Problem: at which share of Ga replaced by Al does the lattice parameter c of Ga2AsP (P2_1/m) reach 6.9737 Å, within 0.0080 Å? I answer this with r2SCAN calculations in the unnamed plane-wave code. I can only carry out calculations at 0, 25, 62.5, 75 and 100 % and at no other setting.

At 100 % I obtain 7.0469 Å. Starting from the extreme setting gave a value that is too high, so I move inward to 75 %. The result is 6.9996 Å. I draw a straight line through the last two results. It meets the target near 61 %, so I run at 62.5 %, the closest setting, and get 6.9762 Å. This satisfies the tolerance, so no further run is needed.